**Volume per atom of MnFeCoNi (Pmm2) as a function of biaxial strain in the (001) plane**

For MnFeCoNi (Pmm2), which biaxial strain in the (001) plane gives a volume per atom of 10.22 Å³? Within 0.02 Å³ is close enough. Calculations with PBEsol in VASP will tell. Calculations can be run at -1.6, -0.8, 0, +0.8 and +1.6 %, and at no other setting.

We start at −1.6 %. The result is 10.12 Å³. The result so far is too low. Physics gives a guide here: stretching a crystal usually gives it more volume. Following it, we choose −0.8 % and obtain 10.23 Å³.

This meets the target of 10.22 Å³. We stop here. An interpolation between the runs puts the exact value of 10.22 Å³ at roughly −0.873 %.